I look among 9 crystals that contain selenium for one with a minimum direct gap of 2.5 eV, to within 0.1 eV. Each candidate is calculated in turn with WC in FLEUR. The geometries come from an earlier relaxation with PBEsol.

The candidates with their known mean atomic mass:

```
candidate   structure  mean atomic mass (u)
MgCd2SeS2        P3m1                    65
MgHgTeSe          R3m                   108
Ca2TeSe           R3m                    72
ZnBeSe2          P3m1                    58
ZnCdSe2          P3m1                    84
MgSe        rock salt                    52
Pb3Te2Se       I4/mmm                   159
Zn2Cd2SeS3       P3m1                    66
Pb2TeSe          R-3m                   155
```

In earlier results for crystals that contain selenium, mean atomic masses and minimum direct gaps mostly move in opposite directions, a higher mean atomic mass with a smaller minimum direct gap. That guides which candidate I try.

1. The first crystal I calculate is ZnCdSe2, with a minimum direct gap of 0.6 eV.
2. The result is too low. Next is MgSe, with a mean atomic mass of 52 u, which is lower. It gives 2.5 eV.

That is the one. I stop here.